Which of 9 crystals that contain gallium has a band gap of 0.33 eV, within 0.06 eV? The band gap is calculated for one candidate at a time, with rSCAN in VASP 6.6.1. The structures used here were relaxed with PBEsol before these calculations were made.

The following table lists the candidates with their mean atomic mass, known beforehand.

\begin{tabular}{lr}
\hline
candidate & mean atomic mass (u) \\
\hline
Sc3Ta3AlGaN2 (Amm2) & 80.2 \\
ScGa3O6 (Cm) & 35.0 \\
GaTlTeSe (Fmmm) & 120.2 \\
LiGa2CuS4 (I-42m) & 42.3 \\
Ga3Sb2As (I-4m2) & 87.9 \\
AlGa7Bi8 (P-4m2) & 136.7 \\
GaIn4As5 (Imm2) & 90.4 \\
CsGaSO (Pmm2) & 62.7 \\
Nb2GaCo3 (P6\_3/mmc) & 72.1 \\
\hline
\end{tabular}

We choose candidates using a trend in earlier results for crystals that contain gallium. In these, the band gap is mostly smaller when the mean atomic mass is higher.

The search begins with AlGa7Bi8. Its band gap is 0.00 eV. Too low. A crystal with a lower mean atomic mass is next. GaIn4As5 has 90.4 u and gives 0.18 eV. A straight line through the last two results puts the target at a mean atomic mass of about 51.8 u. Of the candidates left, LiGa2CuS4 comes nearest, with 42.3 u. It gives 1.50 eV. By a linear estimate, the target needs a mean atomic mass of about 84.9 u. Among the remaining crystals, Ga3Sb2As is closest at 87.9 u. Its result is 0.32 eV. This is the crystal we were looking for. No more candidates are needed.